### Search among crystals of space group I422 for a specified minimum optical phonon frequency

The aim was to find which of 10 crystals of space group I422 has a minimum optical phonon frequency of 72.32 cm⁻¹ to within 2.00 cm⁻¹. Candidates were calculated one after another with UPET at the PET-OMat-S level.

For each candidate, the bulk modulus obtained in earlier calculations is summarized in the table below.

```
candidate	bulk modulus (GPa)
V2Se8I	12.90
ScNbSn4	61.49
In4CuAu	61.43
ScNbGe4	78.76
Nb2Se8I	15.03
In4NiCu	70.60
In4CuPd	65.98
ScNbPb4	55.79
AuRhPb4	61.35
ZnAl4Pd	94.90
```

Earlier results for crystals of space group I422 show that those with a higher bulk modulus mostly have a higher minimum optical phonon frequency. This trend was used to guide the choice of candidates.

Initially, In4CuAu was calculated, and its minimum optical phonon frequency was found to be 32.56 cm⁻¹. As the value was too low, ZnAl4Pd was taken next because of its higher bulk modulus of 94.90 GPa. A value of 79.91 cm⁻¹ was obtained. Since the value exceeded the target, ScNbGe4, with a lower bulk modulus of 78.76 GPa, was calculated next, yielding 75.53 cm⁻¹. According to a linear estimate, the target corresponded to a bulk modulus of about 66.93 GPa. The next candidate was In4CuPd (65.98 GPa), which gave 62.80 cm⁻¹. A straight line through the last two results put the target at a bulk modulus of about 75.54 GPa. Of the candidates left, In4NiCu came nearest, at 70.60 GPa, and gave 71.62 cm⁻¹. This crystal matches the target of 72.32 cm⁻¹ within the tolerance and was accordingly taken as the result of the search.